This memo tracks a search on Ba3HfTi2O9 (P4/mmm). The pressure is varied until the volume per atom is 13.24 Å³ within 0.03 Å³. All runs use PBEsol in VASP 6.6.1. Runs are possible at 0, 3, 6 and 9 GPa only.

Run 1 at 6 GPa gives 12.83 Å³.

Current result: too low. From physics, pressure lowers the volume per atom. So the search moves to 3 GPa. Result: 13.03 Å³.

The last two points, joined by a straight line, hit the target near -0.2 GPa. Next run: 0 GPa. Result: 13.25 Å³.

The result is close enough to 13.24 Å³. The search ends here, after three runs.